The lattice parameter b of Si4Sn3C (Pm) was to be brought to 3.7242 Å, within 0.0020 Å, by choosing the pressure. Each run used PBEsol in SIESTA. Runs were possible only at 0, 0.5, 1 and 2 GPa.

The search started at 0 GPa, which gave 3.7469 Å. The last value came out too high. As pressure usually shortens the lattice parameters, the appropriate side was clear, and 1 GPa produced 3.7250 Å. This was within the tolerance, and the search for 3.7242 Å ended after two runs.